Search over pressure for a target mean nearest-neighbour distance in NiSe (NiAs type)

Search log for NiSe (NiAs type): which pressure gives a mean nearest-neighbour distance of 2.447 Å, with a tolerance of 0.002 Å? Each point is a PBEsol calculation in SIESTA. Available settings for the runs: 0, 2.5, 5 and 7.5 GPa, and no others.

First run at 2.5 GPa: 2.473 Å. Result too high at this point. It is known that pressure usually brings the atoms closer together. Following that, 7.5 GPa was tried and gave 2.447 Å. Close enough to 2.447 Å. Done after two runs.